Using VASP with SCAN, I determine which of 12 crystals that contain nitrogen has a minimum direct gap of 3.82 eV, to within 0.10 eV, by calculating one candidate after another. Before these calculations, I had relaxed the crystal structures with PBE.

The mean atomic mass is already known for each candidate:

| candidate | structure | mean atomic mass (u) |
|---|---|---|
| Si3N4 | P31c | 20.04 |
| TaNO | P2_1/c | 70.32 |
| MgGeN2 | R-3m | 31.24 |
| ScGaN2 | R-3m | 35.67 |
| Sn3N4 | P6_3/m | 58.88 |
| Ti2N2O | Cmc2_1 | 27.95 |
| Y3Sc2GaN6 | P4mm | 42.53 |
| GaN | wurtzite | 41.87 |
| Y2Sc3GaN6 | Cm | 38.87 |
| Y2ScInN4 | R3m | 49.20 |
| ScAl5Ga2N8 | P-42m | 26.96 |
| Sc2GaInN4 | Pmm2 | 41.31 |

In earlier results for crystals that contain nitrogen, the ones with a higher mean atomic mass have mostly shown a smaller minimum direct gap. This guides which candidate I try next. For the first candidate, Sc2GaInN4, the result is 2.09 eV. Too low. The next candidate has a lower mean atomic mass: Si3N4 (20.04 u). The result is 5.31 eV. Drawing a straight line through the last two results gives a mean atomic mass of about 29.88 u for the target. Of those left, MgGeN2 is closest, at 31.24 u. The result is 3.13 eV. The linear estimate points to a mean atomic mass of about 27.70 u. I take Ti2N2O, whose mean atomic mass of 27.95 u is nearest among the remaining ones, and get 2.41 eV. For Ti2N2O, the value went the wrong way, contrary to the rule of thumb, so the mean atomic mass does not decide everything. I go on. With the result below the target, I go to a lower mean atomic mass and calculate ScAl5Ga2N8 (26.96 u). It gives 3.78 eV. This crystal is the one I was looking for, so the search ends here.